One candidate at a time, calculations with G0W0@PBE in ABINIT determine the band gap until one of 14 crystals that contain selenium gives 1.9 eV within 0.1 eV. The calculations use crystal structures relaxed beforehand with another method, PBEsol. Each candidate comes with a known mean atomic mass, given below.

\begin{tabular}{lr}
\hline
candidate & mean atomic mass (u) \\
\hline
Mg3Te2Se (P-6m2) & 67.85 \\
BaTeSe (Fmmm) & 114.63 \\
Zn2TeSe (P3m1) & 84.33 \\
ZrSe2 (P4\_2/nmc) & 83.06 \\
CaSe (rock salt) & 59.52 \\
Zn2CdSe2S (P3m1) & 72.20 \\
HgPb2SeS2 (P3m1) & 126.35 \\
MgPbSeS (P3m1) & 85.63 \\
Mg2HgTe2Se (P3m1) & 97.23 \\
MgZnSe2 (P3m1) & 61.91 \\
SrSe (rock salt) & 83.30 \\
Zn3SeS2 (P3m1) & 56.54 \\
CdSe (wurtzite) & 95.69 \\
Mg3SeS2 (P-6m2) & 36.00 \\
\hline
\end{tabular}

For crystals that contain selenium, earlier results link a higher mean atomic mass to a smaller band gap in most cases. The choice of the next candidate follows this trend. CdSe comes first and gives 1.3 eV. That is too low, so the next candidate has a lower mean atomic mass: ZrSe2, with a mean atomic mass of 83.06 u. It gives 0.9 eV. Contrary to the rule of thumb, the value for ZrSe2 lies further from the target, so other factors besides the mean atomic mass play a part. Since the value lies below the target, the search picks MgZnSe2, whose mean atomic mass of 61.91 u is lower. It gives 2.7 eV. A linear estimate from the last two results places the target near a mean atomic mass of 71.31 u. The closest candidate left is Zn2CdSe2S, at 72.20 u, which yields 1.9 eV. This crystal meets the target of 1.9 eV, so no further candidate follows.